The in-plane stress of Ta2NbSi6 (C222) and the biaxial strain in the (001) plane needed to reach a given value

The question for Ta2NbSi6 (C222) is this: at which biaxial strain in the (001) plane does its in-plane stress come to 11.5 GPa, within 1.0 GPa? Calculations with PBEsol in Quantum ESPRESSO will tell us. In answering this, we are restricted to the settings at which a run can be made, namely -3, -1.5, +1.5 and +3 %.

At +1.5 %, the first calculation gives a value of 6.1 GPa.

To correct a value that is too low, we use the fact that more stretching needs more tensile stress. It points to +3 % as the next setting, for which we find 11.3 GPa. The result therefore lies close enough to the target of 11.5 GPa, and we stop after two runs.